This part looks for the pressure that gives Cd (hcp) a Drude plasma energy of 8.222 eV, within 0.010 eV. All runs use WC in SIESTA 5.4.2. The crystal structures used here had been relaxed beforehand with PBEsol. We can only run the calculation at 0, 2, 4 and 8 GPa.

The starting point is 0 GPa, with a result of 8.036 eV. A first run at the outermost setting gave a value that was too low. The only way to go from there is toward the other end, so we tried 4 GPa next and got 8.223 eV. This meets the target of 8.222 eV within the tolerance, so no further runs are needed.